# Tuning the band gap of KZr2BiO6 (Pmm2) by pressure

At what pressure would the band gap of KZr2BiO6 (Pmm2) reach 4.938 eV, within 0.010 eV? Calculations with HSE06@PBE in GPAW 26.7.0 were used to find out. The atomic positions and cells came from an earlier relaxation with PBE. Only a fixed set of settings was available for the simulations: 0, 2.5, 5 and 10 GPa.

Starting at 0 GPa, the calculation returned 4.755 eV.

An extreme setting opened the search and produced a value below the target. The next step therefore went the only way left, to 2.5 GPa, where the result was 4.845 eV.

A linear estimate from the last two runs put the target near 5.1 GPa, so the run was made at 5 GPa, the closest setting available. It gave 4.939 eV.

This matched 4.938 eV closely enough, and the search was complete.